### Tuning the uniaxial stress of Fe7Ni (Im-3m) by strain along [110] under uniaxial stress

Goal: find the strain along [110] under uniaxial stress that brings the uniaxial stress of Fe7Ni (Im-3m) to 5.714 GPa within 0.600 GPa, using PBE calculations in VASP 6.6.1. I can run the calculation at -3, -1.5, +1.5 and +3 % and at no other setting.

Starting point: −1.5 %, with a result of −2.963 GPa.
The value so far is too low. Since more stretching needs more tensile stress, I moved to +3 %, which gave 5.994 GPa.
This value is acceptable, and I stopped the search.